Here the aim is to adjust the share of O replaced by Se until the lattice parameter a of MgO (rock salt) comes within 0.060 Å of 5.455 Å. Each run is a calculation with PET-OMAD-S in UPET 0.3.1. Only the settings 0, 25, 75 and 100 % are available for the calculations.

At 0 %, the calculated value is 4.218 Å. With the first run at an end of the range and its result too low, the remaining candidates lie on one side. 25 % is run next and gives 4.652 Å. A straight line through the last two results reaches the target at about 71 %. The nearest available setting is 75 %, which gives 5.236 Å. The last two runs define a straight line, which crosses the target at approximately 94 %. At the nearest available setting, 100 %, we obtain 5.447 Å. This is within the tolerance of the target, so the search ends here after four runs.